Which of 13 crystals that contain molybdenum has a minimum direct gap of 1.35 eV, within 0.02 eV? The minimum direct gap is calculated for one candidate at a time with r2SCAN+D3(BJ) in GPAW. Earlier calculations provide the mean nearest-neighbour distance for every candidate, as shown below.

```
candidate  structure  mean nearest-neighbour distance (Å)
WMo2S6         P-6m2                                 2.40
WMoSe4          Pmma                                 2.52
Mo2Se3S         P3m1                                 2.48
MoSe2       P6_3/mmc                                 2.52
Mo2Se3S         P2/m                                 2.46
WMoSe2S2        P3m1                                 2.45
MoTeSe          C2/m                                 2.59
MoTe4Br          P-1                                 2.75
MoSeS           P3m1                                 2.44
WMoSe4         P-6m2                                 2.53
MoSeS         P6_3mc                                 2.44
MoSeS           C2/m                                 2.44
MoS2        P6_3/mmc                                 2.40
```

For crystals that contain molybdenum, earlier results indicate that the minimum direct gap mostly falls as the mean nearest-neighbour distance rises: a larger mean nearest-neighbour distance usually means a smaller minimum direct gap. This informs the selection.

The first calculation, of MoTeSe, yields 1.23 eV. To raise the result, WMoSe4 (P-6m2), with a smaller mean nearest-neighbour distance of 2.53 Å, is calculated next: 1.35 eV. This meets the target of 1.35 eV within the tolerance, so the crystal is the one looked for.